### Setting the lattice parameter a of Zn2PH (P-6m2) through the pressure

Calculations with PBEsol in VASP are used to find at which pressure the lattice parameter a of Zn2PH (P-6m2) comes to 3.930 Å, within 0.005 Å. Calculations can be done at 0, 2, 4 and 6 GPa only.

First run: 0 GPa, giving 3.964 Å.

The value so far is too high. Since pressure usually shortens the lattice parameters, the next setting is 2 GPa. It gives 3.928 Å.

The target is met within the tolerance, and the search is complete.

For exactly 3.930 Å, interpolation between runs gives a setting of about 1.89 GPa.